For Si3Sn (P3m1), we look for the thickness of a hydrogen-capped film with (11-20) faces at which the band gap comes to 1.09 eV, allowing 0.06 eV either way. We use PBE in VASP 6.6.1 for each calculation. For this question, the runs are limited to 6.1, 8.1, 10.1 and 12.2 Å. Other settings cannot be computed here.

At 6.1 Å, the first calculation gives 1.98 eV. Here is what we know so far: the first run used the end of the range, and its value is too high. The remaining settings all lie on one side of it. Trying 8.1 Å next, we get 1.50 eV. The value moved towards the target but did not reach it, so we continue to 10.1 Å and get 1.12 eV. We have hit the target of 1.09 eV closely enough, so no more runs are needed. In total the search took three runs.